We want to know the biaxial strain in the (0001) plane for which the strain normal to the plane of Rb4TiPtBr12 (P-3m1) comes to 1.439 % within 0.100 %. Calculations with CHGNet 0.3.0+D3(BJ), carried out in the chgnet package, will tell us. For this task, the runs have been set up at -1.6, -0.8, +0.8 and +1.6 % and at no other settings.

At −0.8 %, where we start, the calculation gives 0.656 %. Our current result is too low, and we know that a crystal that is stretched in a plane usually gets thinner across it. This tells us which side of the range to search, and the next run, with −1.6 %, gives 1.380 %. The result is within the accepted tolerance, so we can stop.